12 crystals that contain boron are candidates. Target mean nearest-neighbour distance: 2.263 Å, within 0.030 Å. Each is calculated in turn with PET-OMat-S in UPET 0.3.1.

Mean atomic mass is known for all candidates and listed here:

```
candidate             mean atomic mass (u)
NbCoB (P-62m)                         54.2
VB (Cmcm)                             30.9
MgAlB2C2 (Pmm2)                       16.2
Al4GaBAs6 (Cm)                        53.2
YNi2B2C (I4/mmm)                      40.0
TaBC2 (P6_3mc)                        53.9
GaBN2 (P3m1)                          27.1
Al3BAs4 (P-43m)                       48.9
Sc2Al4GaBN8 (I-4m2)                   24.4
AlIn4B3Sb4As4 (Imm2)                  81.6
NaBH4 (P4_2/nmc)                       6.3
InBN2 (P-4m2)                         38.4
```

For crystals that contain boron, earlier results link a higher mean atomic mass mostly to a larger mean nearest-neighbour distance, which guides the next choice. Start with YNi2B2C. Its mean nearest-neighbour distance is 1.859 Å. The value lies below the target, and a candidate with a higher mean atomic mass is taken: NbCoB (54.2 u), which gives 2.283 Å. This crystal meets the target of 2.263 Å within tolerance. Search ends.